Finding a crystal with a wanted minimum direct gap among crystals of space group Cm

Which of the 9 crystals of space group Cm reaches a minimum direct gap of 1.4 eV, within 0.1 eV? We answer this by calculating candidates one at a time with PBE in GPAW. The crystal structures were relaxed beforehand with PBEsol, a different method from the one used for these values. To guide the choice, the table gives the mean atomic mass of every candidate, which we already have.

```
candidate    mean atomic mass (u)
Al6SbAsP4                      40
Bi3SbTe4Se2                   142
Al6SbAs5                       55
GaAlN2                         31
AlIn3N4                        53
BaSrTi2O6                      42
TaVO5                          45
Zn3PbTe2Se2                   102
AlGaIn4P6                      62
```

Earlier results for crystals of space group Cm show that those with a higher mean atomic mass mostly have a smaller minimum direct gap. We use this to guide the choice of candidates.

Our first calculation was for GaAlN2. Its minimum direct gap is 3.0 eV. Too high. We therefore moved to a higher mean atomic mass and took Zn3PbTe2Se2, with 102 u. It yields 1.3 eV. This crystal is the one we were looking for, so the search stops here.